Here's the question. At what biaxial strain in the (010) plane does the band gap of LaLuO3 (Pnma) reach 4.057 eV, within 0.007 eV? We answer it with PBEsol calculations in VASP. We can't pick any setting we like. We can run at -0.8, 0, +0.8 and +1.6 %, and only there.

At 0 %, the result is 4.161 eV. That's our starting point.

The value is too high. To see which way it moves, we need a second run. At -0.8 % it's 4.189 eV.

Oops, further off than before. We go the other way, to +1.6 %. It gives 4.053 eV.

That is inside the tolerance. We end the search after three runs.